Search among crystals of space group P3m1 for a crystal with the wanted minimum direct gap

We are looking for a crystal with a minimum direct gap of 1.1 eV, give or take 0.1 eV, among 9 crystals of space group P3m1. Each candidate is calculated in turn with r2SCAN+D3(BJ), using GPAW 26.7.0. The geometries used here come from an earlier relaxation with r2SCAN.

Each candidate's mean atomic mass is already on hand and is given in the table below.

| candidate | mean atomic mass (u) |
|---|---|
| AlGa2Sb3 | 89 |
| Al2SbAs | 63 |
| Zn2CdSeS2 | 64 |
| Zn2SeS | 60 |
| Ga3AsP2 | 58 |
| Ga5InP6 | 54 |
| Ga6As5P | 69 |
| LiSbS2 | 48 |
| AlGa2P3 | 43 |

Earlier results for crystals of space group P3m1 show that those with a higher mean atomic mass mostly have a smaller minimum direct gap, which guides the choice here. We begin with Zn2CdSeS2. Its minimum direct gap is calculated as 1.7 eV. As the result is above the target, the next candidate should have a higher mean atomic mass. Ga6As5P, at 69 u, comes out at 1.1 eV. This crystal is the one sought, and the search ends.